Target: a minimum direct gap of 0.30 eV for PbS (rock salt), within 0.02 eV. Setting: pressure. Method: rSCAN in VASP 6.6.1. Calculations are available only at 0, 1.5, 3 and 6 GPa.

The search begins at 0 GPa, with a result of 0.65 eV. The search began at an end of the available settings. That result exceeds the target. The next candidate is 3 GPa, on the only side left. It yields 0.48 eV. A straight line through the last two points meets the target near 6.2 GPa. We take 6 GPa, the nearest setting, which gives 0.31 eV. The target is reached within the tolerance. In total, three runs were made.